### Share of Ti replaced by Hf as a means of adjusting the Debye temperature of TiB2 (P6/mmm)

The aim was to find the share of Ti replaced by Hf that brings the Debye temperature of TiB2 (P6/mmm) to 728 K, within 30 K. The calculations used PBEsol in VASP. The accessible settings are restricted to 0, 33.3, 66.7 and 100 %.

We started at 0 % and obtained 1231 K. Starting at the limit of the range, the first run gave too high a value. The remaining settings all lie on one side of it. Of these, 66.7 % comes next. Its run gives 813 K. The last step went the right way but not far enough, so the next run was at 100 %, further on. It gave 727 K. This lies within the tolerance of the target value. No further runs are needed. From interpolation between the runs, exactly 728 K corresponds to about 99.6 %.